Target ionisation energy among films with (110) faces

Among 9 films with (110) faces, a crystal with an ionisation energy of 4.6 eV, within 0.1 eV, is sought. Each candidate is calculated in turn with LDA using SIESTA. All structures were relaxed with PBEsol before these calculations.

The band gap of each candidate is known from earlier calculations and is listed below.

| candidate | crystal structure | film | band gap (eV) |
|---|---|---|---|
| GaSb(110) | zinc blende | 8.6 Å | 0.54 |
| ScInN2(110) | P4/mmm | 9.1 Å | 0.15 |
| In2AsP(110) | I-42d | 6.3 Å | 0.44 |
| NaPN2(110) | I-42d | 10.5 Å | 2.86 |
| C(110) | diamond | 7.5 Å, H-capped | 2.88 |
| HfTiO4(110) | I4_1/amd | 9.5 Å | 3.10 |
| GaAlN2(110) | P4/mmm | 18.6 Å | 0.59 |
| Y2Si2O7(110) | C2/m | 10.7 Å | 4.29 |
| CsKSiF6(110) | F-43m | 6.1 Å | 7.11 |

Among films with (110) faces, those with a larger band gap have mostly had a higher ionisation energy in earlier results, and the search uses this as a guide.

The search starts with CsKSiF6(110), which gives 7.9 eV. Since the value exceeds the target, a crystal with a smaller band gap is chosen next. This is NaPN2(110), at 2.86 eV, which gives 5.4 eV. The value lies above the target, so GaAlN2(110), whose band gap is smaller at 0.59 eV, is calculated next. It gives 4.7 eV. The result agrees with the target of 4.6 eV within the tolerance. The search ends with this crystal.